For Ti2Fe4SnC (P4/mmm), the pressure is varied until the volume per atom reaches 11.36 Å³ within 0.03 Å³. Each run is a revTPSS calculation in VASP. Results are available for 0, 4, 8 and 12 GPa, and nowhere in between.

Starting at 0 GPa gives a value of 11.53 Å³. It is known that pressure lowers the volume per atom. With the current value too high, the next setting is 8 GPa, and it gives 11.17 Å³.

Following a straight line through the last two points, the target should be reached near 3.8 GPa. At 4 GPa, the closest available setting, the result is 11.34 Å³. Since this lies within the tolerance of the target, no further runs are needed.